**Screening crystals of four elements for a set value of effective hole mass**

Which of 15 crystals of four elements has an effective hole mass of 1.595 mₑ, within 0.060 mₑ? We calculate the effective hole mass for one candidate at a time, with PBEsol in VASP. The minimum direct gap of each candidate is known from earlier calculations:

| candidate | structure | minimum direct gap (eV) |
|---|---|---|
| Mg3CdSeS3 | P3m1 | 2.1 |
| Mg2Cd4HgSe7 | R3m | 0.3 |
| MgZrAl2O6 | R32 | 3.8 |
| MgZn3Cd2S6 | P31m | 1.7 |
| LiInCd2Se4 | I-42m | 1.1 |
| Y4Sc3InN8 | P2/m | 0.3 |
| ZrSiGe2O6 | Pmm2 | 2.2 |
| CdPb3Te3Se | Amm2 | 0.5 |
| ScAl2Ga2N5 | R3m | 2.6 |
| LaSc3B4O12 | R32 | 4.4 |
| HfSiGe4N8 | R3m | 1.9 |
| LiHgPO4 | Pnma | 1.6 |
| TlGeI2Br | Cm | 0.9 |
| SrHf2PbSe6 | Amm2 | 0.4 |
| LiAgCS3 | Cc | 1.5 |

Earlier results for crystals of four elements show that those with a larger minimum direct gap mostly have a larger effective hole mass. This guides the choice.

Starting with Mg3CdSeS3, we obtain an effective hole mass of 0.576 mₑ. The result is below the target, so the next candidate has a larger minimum direct gap. MgZrAl2O6, at 3.8 eV, gives 0.860 mₑ. Too low. We move to a larger minimum direct gap and take LaSc3B4O12 (4.4 eV), which gives 1.577 mₑ. With the target, 1.595 mₑ, met, this is the crystal sought. The search ends after three runs.